Finding a suitable bulk modulus among crystals of space group P3m1 that contain carbon

Which of 12 crystals of space group P3m1 that contain carbon has a bulk modulus of 90 GPa, to within 6 GPa? We calculate the bulk modulus for one candidate at a time, using PET-MAD-S 1.6 in UPET. Earlier calculations give the formation energy for every candidate, as shown here.

```
candidate    formation energy (eV/atom)
ZrHf2C2N                        −1.4515
Zr2TaSiC4                       −0.2152
GeSn3C2                          0.6956
Nb5MoAs3C3                      −0.4977
Nb4As3C                         −0.5530
VW3CN3                          −0.4383
Ti3Nb3Al2C4                     −0.8304
Hf2VCN2                         −1.4836
ZrWC                            −0.4166
Nb4CS3                          −0.8735
Si2Ge2SnC                        0.2427
Si6SnC9                          0.4676
```

We can use earlier results for crystals of space group P3m1 that contain carbon here: those with a higher formation energy mostly have a lower bulk modulus, so this guides the choice. First, Hf2VCN2: the calculation gives 228 GPa. The result is above the target, so the next candidate should have a higher formation energy. We choose Si2Ge2SnC, with 0.2427 eV/atom, and get 86 GPa. This is close enough, so this crystal is our answer after two runs.